## Biaxial strain in the (001) plane needed for a chosen maximum zone-centre phonon frequency without LO shift in AlP (zinc blende)

We looked for the biaxial strain in the (001) plane at which the maximum zone-centre phonon frequency without LO shift of AlP (zinc blende) comes to 419.83 cm⁻¹, allowing a tolerance of 0.50 cm⁻¹. Each run used PBE in Quantum ESPRESSO 7.5. Calculations are available only at the following settings: 0, +0.75, +1.5 and +2.25 %.

At 0 %, the starting point, the result is 426.92 cm⁻¹. The first run sat at one end of the available settings and its value came out too high. That leaves only the settings on one side, so the next run uses +0.75 %, which gives 423.52 cm⁻¹.

From the last two runs, a linear estimate places the target at about +1.56 %. At +1.5 %, the closest available setting, the result is 419.86 cm⁻¹. The search is finished: the result lies within the tolerance, reached in three runs.